The question here is at which pressure the lattice parameter a of GeSnN2 (R-3m) reaches 3.2359 Å, within 0.0030 Å. It is answered with MACE-MPA-0 calculations in MACE 0.3.16. Calculations for this entry are available only at 0, 2.5, 5 and 7.5 GPa.

The opening run is made at 0 GPa and comes out at 3.2864 Å.

So far the result is too high. It is known that pressure usually shortens the lattice parameters, so 5 GPa is the natural next step, and it gives 3.2510 Å.

A straight line through the last two runs reaches the target at about 7.1 GPa. The nearest available setting is 7.5 GPa, which gives 3.2348 Å.

The value is close enough to the target of 3.2359 Å, which ends the search after three runs.